Of 13 crystals of space group P2_1/c, I want the one whose formation energy is -3.03 eV/atom, within 0.10 eV/atom. Calculations with r2SCAN in VASP 6.6.1 are done for one candidate at a time. The mean nearest-neighbour distance of each candidate is known from earlier calculations and is listed below.

```
candidate  mean nearest-neighbour distance (Å)
YNbO4                                    2.010
TaNO                                     2.026
TaPO                                     2.155
HgP4                                     2.240
CaBiO3                                   2.185
Ca2MgWO6                                 2.022
LuYAl2O6                                 1.845
PdPtAs4                                  2.449
ZrSe2                                    2.671
Sr2TaBiO6                                2.141
Al4RuOs                                  2.566
HgP2                                     2.297
Ba2TaBiO6                                2.191
```

For crystals of space group P2_1/c, earlier results suggest that a larger mean nearest-neighbour distance mostly goes with a higher formation energy, and the choice of candidates follows this.

The first candidate is Al4RuOs, and its formation energy comes out as -0.61 eV/atom.

The result is above the target. I turn to a crystal with a smaller mean nearest-neighbour distance, Sr2TaBiO6 (2.141 Å), which gives -2.67 eV/atom.

The last two results, on a straight line, call for a mean nearest-neighbour distance near 2.067 Å. TaNO comes closest with 2.026 Å and gives -2.20 eV/atom.

Against the tendency, TaNO moved the value away from the target. Mean nearest-neighbour distance is clearly not all that counts. I continue. Since the value is too high, a smaller mean nearest-neighbour distance is needed. LuYAl2O6 has 1.845 Å and gives -3.42 eV/atom.

The value falls short, so I move to YNbO4, where the mean nearest-neighbour distance is larger (2.010 Å). It gives -3.41 eV/atom.

That is too low, so the next candidate should have a larger mean nearest-neighbour distance: Ca2MgWO6, with 2.022 Å. It gives -3.04 eV/atom.

That matches the target of -3.03 eV/atom, and the search stops after six runs.